We look for the share of Hg replaced by Cd that brings the lattice parameter b of Zn5Hg3S8 (Pm) to 3.9122 Å. A deviation of 0.0008 Å is allowed. The method is PBE+D3(BJ), in SIESTA. Runs are possible only at 0, 33.3, 66.7 and 100 %.

Start at 66.7 %. The result is 3.9079 Å. The value is below the target. The direction is not yet known. A second run at 0 % gives 3.9186 Å. The last two runs give a straight line. It reaches the target at about 40 %. We run at 33.3 %, the nearest setting, and get 3.9121 Å. The run at 33.3 % gives 3.9121 Å, which meets the target of 3.9122 Å.